**Search among crystals of four elements for a given shear modulus**

Among 13 crystals of four elements, a crystal with a shear modulus of 26.62 GPa is sought, within a tolerance of 4.00 GPa. Each candidate is calculated in turn, with SevenNet-0 in SevenNet. The table below lists the mean nearest-neighbour distance of the candidates, taken from previous calculations.

| candidate | structure | mean nearest-neighbour distance (Å) |
|---|---|---|
| Ba2NbBiO6 | P4/mmm | 2.2788 |
| LaYSc2O6 | Pmn2_1 | 2.1538 |
| Zn2AlCuTe4 | Aem2 | 2.6049 |
| MnInAsSe | R3m | 2.6070 |
| SiGeSnC3 | Cm | 1.9837 |
| MgZnIn4O8 | F-43m | 2.0991 |
| Si2GeSnO8 | Amm2 | 1.8373 |
| TaNbB2O8 | Pmma | 1.5780 |
| Al6Ga2SbP7 | Cm | 2.3871 |
| Mg2ZnCd2O5 | Cm | 2.0442 |
| ZrHf3Mo2N6 | R3 | 2.2249 |
| Ti2TaCo8W | R3m | 2.4704 |
| Al4NiRhIr2 | P4mm | 2.5758 |

Previous results for crystals of four elements point to an opposing tendency, namely that a larger mean nearest-neighbour distance mostly accompanies a lower shear modulus. This informs the choice.

The first calculation, for LaYSc2O6, yielded 71.08 GPa. The value lies above the target. The next calculation was for Ti2TaCo8W, which has a larger mean nearest-neighbour distance (2.4704 Å), and the result was 61.06 GPa. The result exceeds the target. The next candidate is therefore MnInAsSe, whose mean nearest-neighbour distance is larger at 2.6070 Å. Its result was 15.81 GPa. Drawing a straight line through the previous two results pointed to a mean nearest-neighbour distance of about 2.5744 Å. Among those left, Al4NiRhIr2 (2.5758 Å) was closest. Its result was 34.49 GPa. Too high. Following the rule of thumb, Zn2AlCuTe4 was chosen next for its larger mean nearest-neighbour distance of 2.6049 Å, and it gave 16.47 GPa. The search ends here without a match. On the results so far and the rule that guided the search, the wanted crystal should have a mean nearest-neighbour distance between 2.5758 Å and 2.6049 Å, yet none of the untried candidates falls in that range. The closest result was that of Al4NiRhIr2, at 34.49 GPa.